The task is to find the strain along [001] under uniaxial stress that gives ZrTiPb2O6 (P4mm) a density of 7.582 g/cm³, to within 0.006 g/cm³. The density is calculated with PBE in Quantum ESPRESSO. Runs are possible at -3, -2, -1 and 0 % and at no other setting.

The first run, at 0 %, gives 7.539 g/cm³. The value so far is too low. It is known that stretching a crystal usually lowers its density. The next setting is therefore -1 %, on the side this points to. It gives 7.578 g/cm³. The result falls within the tolerance around the target. The search is complete after two runs.